We have 9 films with (11-20) faces. We want one with a surface energy of 1.532 J/m², give or take 0.070 J/m². Each candidate is calculated in turn with PBEsol in VASP. Earlier calculations give the mean nearest-neighbour distance of each candidate. The table lists these values.

```
candidate,crystal structure,film,mean nearest-neighbour distance (Å)
Mg3TeSeS(11-20),P3m1,4.2 Å,2.472
YTlS2(11-20),R-3m,5.9 Å,2.742
Hf2NiPtSn2(11-20),R3m,8.7 Å,2.577
AlGaCu2O4(11-20),P-3m1,5.8 Å,1.829
MnZnTe2(11-20),R3m,6.5 Å,2.610
B2CS(11-20),R3m,4.3 Å,1.625
MgGeN2(11-20),R3m,9.6 Å,1.855
BN(11-20),wurtzite,10.2 Å,1.511
CaSi2(11-20),CdI2 type,7.7 Å,2.631
```

Earlier results on films with (11-20) faces help here. Where the mean nearest-neighbour distance is larger, the surface energy is mostly lower. The next candidate is chosen on this basis.

First candidate: MnZnTe2(11-20), with a surface energy of 0.375 J/m². The last result is too low. So the next candidate has a smaller mean nearest-neighbour distance: AlGaCu2O4(11-20), at 1.829 Å. It gives 1.160 J/m². Too low. The next choice is B2CS(11-20), whose mean nearest-neighbour distance is smaller, at 1.625 Å. Its result is 1.580 J/m². This is the crystal we wanted. No further candidates are needed.